At which share of Ag replaced by In does Ag2O3 (Fdd2) attain a lattice parameter a of 10.49 Å (tolerance 0.01 Å)? This is addressed with PBEsol calculations performed in the unnamed plane-wave code. Calculations are available only at the following settings: 0, 8.33, 12.5 and 25 %.

The first setting, 25 %, yields 11.01 Å. With the first result, obtained at the end of the range, exceeding the target, the remaining candidates all lie on one side. 12.5 % follows and yields 10.52 Å. Proceeding in the same direction to 0 % gives 10.44 Å. From a straight line through the last two runs, the target lies at about 7.8 %. The run at 8.33 %, the closest available setting, gives 10.49 Å. This lies within the tolerance, and the search ends.

The runs, in chronological order, are summarized in the following table.

\begin{tabular}{lr}
\hline
share replaced (\%) & a (Å) \\
\hline
25 & 11.01 \\
12.5 & 10.52 \\
0 & 10.44 \\
8.33 & 10.49 \\
\hline
\end{tabular}